**Selecting from crystals that contain magnesium by band gap**

This search covers 14 crystals that contain magnesium. It seeks a band gap of 4.32 eV (tolerance 0.10 eV) and calculates it with PBE in GPAW for one candidate at a time. Structural relaxation used a different method, PBEsol.

Each candidate's mean atomic mass is known beforehand, as listed below.

<table>
<tr><th>candidate</th><th>structure</th><th>mean atomic mass (u)</th></tr>
<tr><td>MgPd3</td><td>Cu3Au type</td><td>85.89</td></tr>
<tr><td>MgScGaSnN4</td><td>Pm</td><td>39.22</td></tr>
<tr><td>MgZr2O5</td><td>Cmcm</td><td>35.84</td></tr>
<tr><td>MgZn6CdO8</td><td>Cm</td><td>41.06</td></tr>
<tr><td>Mg4Si2GeSnN8</td><td>P1</td><td>28.55</td></tr>
<tr><td>MgCu2SeS2</td><td>P3m1</td><td>49.08</td></tr>
<tr><td>Mg4TeSe2S</td><td>P3m1</td><td>51.85</td></tr>
<tr><td>MgZnHg2Se4</td><td>C2</td><td>100.84</td></tr>
<tr><td>Mg7Sn</td><td>P-6m2</td><td>36.11</td></tr>
<tr><td>Mg2ZnHgSe4</td><td>Cm</td><td>78.81</td></tr>
<tr><td>Mg5ZnO6</td><td>Cmmm</td><td>23.57</td></tr>
<tr><td>Mg2ZrPbO6</td><td>Fm-3m</td><td>44.30</td></tr>
<tr><td>MgCdAsCl</td><td>P-6m2</td><td>61.77</td></tr>
<tr><td>NaMgSb</td><td>P4/nmm</td><td>56.35</td></tr>
</table>

The choice is guided by earlier results for crystals that contain magnesium: where the mean atomic mass is higher, the band gap is mostly smaller.

The first candidate is MgZnHg2Se4. Its band gap comes out at 0.41 eV. To bring the value up, MgZr2O5 follows, whose mean atomic mass of 35.84 u is lower. Result: 4.37 eV. This is the crystal that was sought, and the search ends.